**Finding the share of Br replaced by H that gives KBr (rock salt) a target density**

The target here is a density of 2.86 g/cm³ for KBr (rock salt), accepted within 0.06 g/cm³. Runs at different values of the share of Br replaced by H are calculated with PBEsol in Quantum ESPRESSO 7.5 until one meets it. No run can be made at settings other than 0, 25, 50, 75 and 100 %.

A first run is made at 50 %. It gives 2.15 g/cm³.

That is lower than needed. To find out which way to go, a second run is made at 100 %, with the result 1.54 g/cm³.

The last step increased the distance to the target, so the next setting, 0 %, lies on the other side. It gives 2.84 g/cm³.

That is close enough to the target of 2.86 g/cm³, and the search stops after three runs.